**Search over share of Cu replaced by Zn for a chosen lattice parameter a of CuBS2 (I-42d)**

A lattice parameter a of 4.9843 Å, within 0.0020 Å, is targeted for CuBS2 (I-42d) by varying the share of Cu replaced by Zn. All runs were made in the unnamed plane-wave code with r2SCAN+D4. Apart from 0, 6.25, 10 and 25 %, no settings are accessible to the runs.

A first calculation was made at 0 %, giving 4.9691 Å. A result that is too low at the edge of the range leaves only one direction open. Accordingly, 6.25 % was chosen next, giving 4.9729 Å. From a straight line through the two most recent results, the target should be met near 25.0 %. The run was made at 25 %, the nearest possible setting, giving 5.0181 Å. A linear estimate from the last two runs puts the target at about 11.0 %. The closest setting available, 10 %, was used and gives 4.9844 Å. That lies within the tolerance, and no further runs were needed.